Here we search for the thickness of a film with (10-10) faces that brings the minimum direct gap of InAs (wurtzite) to 0.565 eV, to within 0.060 eV. Each trial is a calculation with RPBE in GPAW 26.7.0. The geometry of each crystal was taken from a previous relaxation, which used PBEsol as its method. Only 3.7, 7.4, 11.2 and 14.9 Å are available as settings for the runs, and any answer must be chosen from among them.

To get started, we calculate at 11.2 Å and obtain 0.758 eV. The value is above the target. Since one run does not show the direction, we try 3.7 Å next and get 1.714 eV. Since the result got worse, we go in the opposite direction to 14.9 Å and obtain 0.582 eV. That result is close enough to the target, 0.565 eV, and the search ends after three runs.